The share of B replaced by Al at which the shear modulus of BP (zinc blende) reaches 159.9 GPa, within 6.0 GPa, was sought by calculations at the PBEsol level with GPAW. Calculations can be performed only at the following settings: 0, 25, 50, 75 and 100 %.

A first calculation was made at 100 %, yielding 45.5 GPa. A value below the target was obtained in the first run, which used a setting at one end of the range. The search is therefore continued on the one remaining side, with 50 %. The result is 74.2 GPa. The direction of the last step was correct, but a larger change was required. At 25 %, 101.5 GPa was obtained. The target was approached but not reached. The setting was therefore advanced to 0 %, which gave 163.0 GPa. The tolerance is met, and the search is concluded with four runs in total.